This section describes a search: at which pressure does the lattice parameter a of TaNb3N4 (P2_1/m) come to 6.40 Å, within 0.01 Å? The calculations were done with SevenNet-l3i5, using SevenNet. The choice is limited to 0, 3, 6 and 12 GPa. Runs at other settings are not possible.

We start at 3 GPa and obtain 6.38 Å.

The result so far is too low, and pressure usually shortens the lattice parameters. On that basis the search continues with 0 GPa, which returns 6.40 Å.

Since this is within the tolerance, we stop here.